We want the density of Nb4AlTe8 (F-43m) to be 6.72 g/cm³, within 0.02 g/cm³. The question is which biaxial strain in the (111) plane gives this. Calculations with PBEsol in GPAW answer it. The allowed settings are -3, -1.5, 0, +1.5 and +3 %. We cannot run a calculation at any other setting.

We start at -1.5 %. The result is 7.04 g/cm³.
The value so far is too high. We know that stretching a crystal usually lowers its density. So the next setting is 0 %, on the side this points to. It gives 6.96 g/cm³.
The last two runs define a straight line. On it, the target lies at roughly +4.5 %. The closest setting we can use is +3 %, which gives 6.72 g/cm³.
The result lies within the tolerance. We are done after three runs.

The table below lists all runs described above, in the order in which they were made.

| strain (%) | density (g/cm³) |
|---|---|
| -1.5 | 7.04 |
| 0 | 6.96 |
| 3 | 6.72 |